The task is to determine at which biaxial strain in the (0001) plane the maximum atomic spin moment of CoIr (R-3m) comes to 1.37 μB within 0.01 μB. Each run is a WC calculation in FLEUR MaX-R8.1. We start from structures that had already been relaxed with PBEsol. In this exercise the calculations can be carried out only at the settings -2.4, -1.6, -0.8 and 0 %, so the answer must be chosen from among these values.

At 0 %, the starting point, the result is 1.45 μB. The value from the first run, made at an extreme setting, is too high. Because no setting lies further out on that side, the search must turn toward the others, and the next run, with -0.8 %, gives 1.41 μB. From a linear estimate through the last two runs, the target should lie near -1.60 %. The closest setting on offer is -1.6 %, which gives 1.38 μB. Since this is close enough to the target of 1.37 μB, no further runs are needed.